Using VASP with r2SCAN, we change the pressure for GeAs2Te2S2 (Imm2) until its lattice parameter c lies within 0.02 Å of 10.97 Å. Runs can be done only at 0, 1, 2, 3 and 4 GPa.

A first calculation at 2 GPa yields 11.14 Å. So far the result is too high, and pressure usually shortens the lattice parameters. The search therefore moves to 3 GPa and obtains 11.04 Å. From a straight line through the last two points, the target lies at about 3.7 GPa. At 4 GPa, the nearest available setting, the run gives 10.96 Å. That meets the target 10.97 Å within the tolerance. Search complete after three runs.